At which share of Te replaced by Se does ZnCdTe2 (R3m) have a lattice parameter a of 4.36 Å? Tolerance 0.01 Å. Runs use Stillinger-Weber in LAMMPS 22 Jul 2025. Settings are limited to 0, 25, 50, 75 and 100 %. Other values cannot be run.

Started at 0 %. Result: 4.45 Å. Too high at the first run, which sat at the edge of the settings. So we can only go one way. The next run uses 25 %. Result: 4.36 Å. The result is within the tolerance. The search is finished after two runs.